Question: which strain along [010] under uniaxial stress brings the density of NbCrO4 (Cmmm) to 5.227 g/cm³, within 0.004 g/cm³? Method: PBE in the unnamed plane-wave code. The choice of setting is limited to 0, +0.75, +1.5 and +2.25 %.

First run: 5.201 g/cm³ at +1.5 %. The value so far is too low. It is known that stretching a crystal usually lowers its density. The next setting is therefore 0 %. It gives 5.257 g/cm³. A straight line through the last two runs reaches the target at about +0.80 %. The nearest available setting is +0.75 %. It gives 5.229 g/cm³. This is within the tolerance of the target. The search ends.